### Finding the pressure that gives GeSb2Te2Se2 (Imm2) a chosen lattice parameter a

Suppose we need the lattice parameter a of GeSb2Te2Se2 (Imm2) to be 5.793 Å, within 0.004 Å. We find the pressure that achieves this by calculating with PBEsol in VASP 6.6.1 at one setting after another. The calculations can only be run at the following settings: 0, 0.5, 1 and 2 GPa.

Our first calculation is at 0 GPa. The result is 5.813 Å.
The result so far is too high. Since pressure usually shortens the lattice parameters, the next setting should lie on the side that corrects this, so we ran 1 GPa, which gave 5.775 Å.
A linear estimate from the last two runs puts the target at roughly 0.53 GPa. The nearest setting available is 0.5 GPa, and the run there yields 5.794 Å.
This meets the target within the tolerance, and the search stops here. All together, three runs were made.